Which pressure gives Ti2TaPdSi4 (Pmmm) a lattice parameter a of 3.6663 Å, within 0.0030 Å? We address this with PET-OMAD-S calculations in UPET. Calculations are available only at 0, 5, 10 and 20 GPa.

The initial setting is 0 GPa. It yields 3.7037 Å. The current result is too high. It is known that pressure usually shortens the lattice parameters. This points to 10 GPa, which yields 3.6669 Å. At 10 GPa, we obtain 3.6669 Å. This satisfies the target of 3.6663 Å.